### Matching a wanted maximum gap near the Fermi level within a set of iron-doped crystals

Which of 11 iron-doped crystals has a maximum gap near the Fermi level of 0.212 eV, within 0.030 eV? We calculate the maximum gap near the Fermi level for one candidate at a time, with PBE in the unnamed plane-wave code. Earlier calculations give the distance to the site's neighbours of each candidate. The table below lists them.

| candidate | crystal structure | defect | mean distance to neighbours (Å) |
|---|---|---|---|
| Pt4Se7S | – | Fe-doped, sheet, cell of 24 atoms | 2.4308 |
| Ti2CoNiO6 | R3 | Fe-doped, cell of 40 atoms | 2.0878 |
| MnS | R-3m | Fe-doped, cell of 28 atoms | 2.5210 |
| SrTiO3 | R3m | Fe-doped, cell of 35 atoms | 1.9559 |
| MnAl2O4 | spinel | Fe-doped, cell of 56 atoms | 1.9954 |
| SrMn2O4 | I4_1/a | Fe-doped, cell of 28 atoms | 1.8438 |
| GaAlN2 | P3m1 | Fe-doped, cell of 32 atoms | 1.9670 |
| VCoSi | half-Heusler | Fe-doped, cell of 48 atoms | 2.3382 |
| Ba2TiSnO6 | Fm-3m | Fe-doped, cell of 40 atoms | 1.9820 |
| BaSrTi2O6 | P4mm | Fe-doped, cell of 30 atoms | 1.9693 |
| RuSi | P2_13 | Fe-doped, cell of 64 atoms | 2.6682 |

We choose the next candidate with a rule from earlier results. For iron-doped crystals, the maximum gap near the Fermi level is mostly smaller when the distance to the site's neighbours is larger. We start with Fe-doped Pt4Se7S. The result is 0.468 eV. This is too high. So we pick a crystal with a larger distance to the site's neighbours: Fe-doped RuSi, with 2.6682 Å. It gives 0.202 eV. This is the crystal we want. It took two runs to find it.